**Locating the biaxial strain in the (001) plane that yields a desired maximum zone-centre phonon frequency without LO shift for AlPO4 (I-4)**

For AlPO4 (I-4), we vary the biaxial strain in the (001) plane until the maximum zone-centre phonon frequency without LO shift matches 1109.46 cm⁻¹ to within 0.50 cm⁻¹, calculated with r2SCAN in the unnamed code. Only the settings -2.25, -1.5, -0.75 and 0 % are admissible for the calculations.

At 0 %, the initial calculation yields 1116.72 cm⁻¹.

The first run used a setting at one end of the available range and gave a value above the target, so only settings on one side remain. The next run, at -1.5 %, gives 1109.42 cm⁻¹. No further adjustment is required, as this result meets the tolerance.